**Screening of crystals of space group Pm-3m that contain tin for a prescribed Young's modulus**

From 10 crystals of space group Pm-3m that contain tin, a crystal with a Young's modulus of 78 GPa, within 1 GPa, is to be found. Candidates are calculated singly with PET-OMAD-S in UPET. Earlier calculations give the following values of formation energy for the candidates.

| candidate | formation energy (eV/atom) |
|---|---|
| Sn4AsP3 | -0.071 |
| Si4GeSn3 | 0.288 |
| SnPb3Se4 | -0.506 |
| Sr3SnTe4 | -1.366 |
| Mg8Ge3Sn | -0.258 |
| Sn4As3P | -0.086 |
| Mg8GeSn3 | -0.225 |
| Sn3PbTe4 | -0.312 |
| Cd3SnS4 | -0.525 |
| SnPb3Te4 | -0.350 |

For crystals of space group Pm-3m that contain tin, earlier calculations indicate that the Young's modulus is mostly higher where the formation energy is higher. Candidates are selected with this in mind.

First, Sn3PbTe4 is calculated. Its Young's modulus is 55 GPa. The result is too low. Si4GeSn3, whose formation energy is higher at 0.288 eV/atom, follows and gives 77 GPa. This crystal is therefore the one that was sought, and the search ends.